The question is which of 8 crystals of space group Cm has a formation energy of -0.6910 eV/atom, within 0.0100 eV/atom. The formation energy is calculated for one candidate at a time with PBE+D3(BJ) in the unnamed plane-wave code. From earlier calculations, the volumes per atom of the candidates are as follows.

| candidate | volume per atom (Å³) |
|---|---|
| ScInTe3 | 29.8 |
| Ga6TeSe2S3 | 24.0 |
| Ti2W2Te3S5 | 20.1 |
| Al6TeSe2S3 | 23.9 |
| BiSb3Te2Se3S | 28.5 |
| AlB5SbN5 | 13.4 |
| In6Te2SeS3 | 29.7 |
| In6TeSe2S3 | 28.8 |

Among crystals of space group Cm, a larger volume per atom has mostly gone with a higher formation energy in earlier results. The choice of candidates follows this trend. Starting with AlB5SbN5, the calculation gives -0.7749 eV/atom. The value lies below the target, so the search turns to a larger volume per atom and takes Ti2W2Te3S5, at 20.1 Å³. This gives -0.7859 eV/atom. This does not follow the rule of thumb: Ti2W2Te3S5 lies further from the target than before, so more than the volume per atom is involved. The search continues. With the result too low, Al6TeSe2S3 is chosen for its larger volume per atom of 23.9 Å³. It yields -0.6992 eV/atom. That value lies close enough to -0.6910 eV/atom, and this crystal ends the search after three runs.